## Which of the films that contain germanium meets an ionisation energy target

Question: which of 8 films that contain germanium has an ionisation energy of 5.443 eV, within 0.080 eV? The ionisation energy is calculated for one candidate at a time with r2SCAN in VASP 6.6.1. Structures: relaxed with PBEsol before these calculations.

Earlier calculations give the following band gap for the candidates.

| candidate | crystal structure | film | band gap (eV) |
|---|---|---|---|
| SiGeSn(100) | Ima2 | 4.1 Å, H-capped | 2.061 |
| Si3GeC2(100) | Imm2 | 6.4 Å | 0.506 |
| MgGeAs2(110) | I-42d | 10.6 Å | 1.106 |
| Mg6SiGe2(001) | Immm | 20.2 Å | 0.509 |
| TiGeO4(001) | P-42_1m | 17.6 Å | 1.983 |
| GeSnTe2(110) | P4/mmm | 6.1 Å | 0.348 |
| Hg5Si2Ge3S5(11-20) | – | 9 Å, Si at the surface | 0.725 |
| Ge2SiN4(010) | P2_1/m | 7.6 Å | 1.370 |

The choice of candidate relies on earlier results for films that contain germanium, in which a larger band gap mostly came with a higher ionisation energy.

For Hg5Si2Ge3S5(11-20), calculated first, the result is 5.337 eV. Being below the target, this result points to a crystal with a larger band gap. MgGeAs2(110), whose band gap is 1.106 eV, gives 5.437 eV. This crystal meets the target within tolerance, found after two runs. End of search.